### Searching among crystals that contain zinc for a target band gap

We screen 14 crystals that contain zinc for a band gap of 1.6 eV, allowing 0.1 eV, with sequential PBE calculations in CP2K 2026.2. All calculations use structures that we first relax with PBEsol.

For every candidate, the mean atomic mass is already known and appears in the table below.

| candidate | structure | mean atomic mass (u) |
|---|---|---|
| ZnGa4CdSe8 | C2 | 77.7 |
| Zn2Al3GaO8 | R-3m | 29.2 |
| CaZn3O4 | Cm | 37.5 |
| ZnAl2Pt | P-3m1 | 78.6 |
| Sc2Zn2AlGaO8 | Pm | 31.8 |
| Zn4SeS3 | P3m1 | 54.6 |
| Zn4Ni3Ag | Cmmm | 68.2 |
| Zn2Cd6Se5S3 | R3m | 81.0 |
| ZnCrF6 | R-3 | 28.9 |
| Ti2ZnAg | P4/mmm | 67.2 |
| Zn3Ga2Pt3 | Pmm2 | 115.1 |
| ZnS | P6_3/mmc | 48.7 |
| Zn2Pb2SeS3 | P3m1 | 90.0 |
| TiZn4SiO8 | F-43m | 33.2 |

The choice of candidates follows a trend seen in earlier results for crystals that contain zinc. In these, a higher mean atomic mass usually comes with a smaller band gap.

1. The first candidate is ZnGa4CdSe8, whose band gap comes out at 1.1 eV.
2. A lower mean atomic mass should raise the result, so we calculate Ti2ZnAg, with 67.2 u, and find 0.0 eV.
3. The rule of thumb fails for Ti2ZnAg, whose result lies further from the target. The mean atomic mass alone thus does not determine the result, and we continue. Since the result is too low, the next candidate has a lower mean atomic mass. Sc2Zn2AlGaO8 (31.8 u) gives 2.8 eV.
4. A linear estimate from the last two results places the target near a mean atomic mass of 47.0 u. The nearest remaining candidate, ZnS with 48.7 u, yields 1.6 eV.

This makes it the crystal sought, and the search stops here.